Which of these 12 crystals that contain palladium has a net spin moment per atom of 0.350 μB, within 0.070 μB? The net spin moment per atom is calculated with LDA in FLEUR MaX-R8.1, one candidate at a time. Each crystal structure had first been relaxed with PBEsol, and these calculations build on that.

The table below lists the density of states near the Fermi level of each candidate, taken from earlier calculations.

```
candidate   structure  DOS within 0.2 eV of the Fermi level (states/eV per atom)
Fe5Pd4Pt       P4/mmm                                                        0.7
NiPd           P6/mmm                                                        1.8
Fe5Co3Pd2      P4/mmm                                                        0.9
Co3Ni2Pd3        Pmm2                                                        1.2
NiPd2Rh          Pmm2                                                        1.9
Fe5Co4Pd       P4/mmm                                                        0.9
CoCuPdPt         Pmmm                                                        1.5
Fe4Co3Pd       P4/mmm                                                        0.8
MnFeNi3Pd3       P2/m                                                        0.8
Co6PdPt        P4/mmm                                                        1.2
MnNi6Pd        P4/mmm                                                        1.6
Ni2PdPt2         Imm2                                                        1.8
```

For crystals that contain palladium, earlier results point to a simple pattern: the density of states near the Fermi level and the net spin moment per atom tend to move in opposite directions. A higher density of states near the Fermi level mostly means a smaller net spin moment per atom, and the choice follows from that.

A first calculation for NiPd2Rh yields a net spin moment per atom of 0.222 μB. The value falls short, so the search turns to NiPd, whose density of states near the Fermi level is lower at 1.8 states/eV per atom. Its result is 0.402 μB. So this is the crystal in question, and the search stops after two runs.